## InGaZnO4 (R3m): biaxial strain in the plane normal to [001] needed for a chosen shortest interatomic distance

For InGaZnO4 (R3m), the biaxial strain in the plane normal to [001] is varied until the shortest interatomic distance is 1.847 Å within 0.006 Å. Each run is a PBE calculation in the unnamed plane-wave code. Calculations are available at -4.77, 0, +0.23 and +1 % and at no other settings.

Starting at 0 %: 1.938 Å. Current result too high, and stretching a crystal usually moves its atoms apart, so the search moves to -4.77 %. Result: 1.845 Å. Target reached within the tolerance after two runs, so no further runs are needed.